## Finding the biaxial strain in the (001) plane that gives YGaH2O4 (Pm) a target volume per atom

The task is to find the biaxial strain in the (001) plane at which YGaH2O4 (Pm) has a volume per atom of 9.315 Å³, to within 0.020 Å³. The calculations use PET-MAD-S 1.6 in UPET. Keep in mind that runs are possible only at -3, -2, -1 and 0 %.

The first run, at 0 %, gives 9.645 Å³. So far the result is too high. We know that stretching a crystal usually gives it more volume, and this tells us which side to move to. The next setting is −2 %, and it gives 9.424 Å³. Fitting a straight line through the last two results gives about −3.0 %. The next run is at −3 %, as close as we can get, and it gives 9.312 Å³. This is close enough to 9.315 Å³, so the search is complete after three runs.

The following table summarises the runs discussed so far, from first to last.

```
strain (%)  volume per atom (Å³)
0                          9.645
−2                         9.424
−3                         9.312
```